**Searching among crystals of space group C2/m for a chosen minimum direct gap**

Out of 11 crystals of space group C2/m, one is sought whose minimum direct gap equals 1.361 eV within 0.100 eV. The minimum direct gap is computed candidate by candidate with HSE03 in VASP. Before these calculations, all structures had been relaxed with r2SCAN. The candidates and their known mean atomic masses are listed below.

| candidate | mean atomic mass (u) |
|---|---|
| Mg5Te3Se2 | 66 |
| Na3In2CoO6 | 38 |
| HfTi3O8 | 38 |
| Ge3Te2Se | 92 |
| ZrHfSn2S8 | 64 |
| YScN2 | 40 |
| MgH4Cl2O2 | 15 |
| Sc5InN6 | 35 |
| ZrTiSn2S8 | 53 |
| In2CoAg3O6 | 59 |
| Sc3AlN4 | 27 |

Earlier results for crystals of space group C2/m show that the mean atomic mass and the minimum direct gap mostly move in opposite directions. This trend guides the choice of candidates.

The first candidate is Ge3Te2Se. Its minimum direct gap comes out as 0.422 eV.

The target lies above this value. The next crystal should have a lower mean atomic mass, and Mg5Te3Se2, at 66 u, is chosen. Its result is 1.454 eV.

Mg5Te3Se2 meets the target with 1.454 eV. The search needed two runs.